At which share of Mo replaced by W does the lattice parameter c of MoSn2 (P6_222) come to 7.472 Å within 0.001 Å? This was determined from a series of r2SCAN calculations performed with the unnamed plane-wave code. Runs are available at 0, 33.3, 66.7 and 100 % and at no other settings.

The first run, at 66.7 %, gives 7.462 Å.
The result is under the target. A second calculation at 100 %, performed to find out which direction to follow, gives 7.472 Å.
This lies within the tolerance, and the search ends here.